This search looks for the pressure that gives HfN (rock salt) a shortest interatomic distance of 2.231 Å, within 0.008 Å. Each run is a calculation with PBE in the unnamed plane-wave code. The calculations could be run only at -1, 0, 3, 7, 15, 30, 50, 75 and 100 GPa.

A first run at 7 GPa returns 2.255 Å.

The value stands too high at this point. Because pressure usually brings the atoms closer together, the right move is clear. The search goes to 30 GPa. There it finds 2.204 Å.

A linear estimate from the last two runs puts the target near 17.8 GPa. We run at 15 GPa, the nearest setting. The result is 2.236 Å.

The value falls within the tolerance. With three runs, the search is complete.

All of the calculations described so far appear below. They are listed in the order they were run.

| pressure (GPa) | shortest distance (Å) |
|---|---|
| 7 | 2.255 |
| 30 | 2.204 |
| 15 | 2.236 |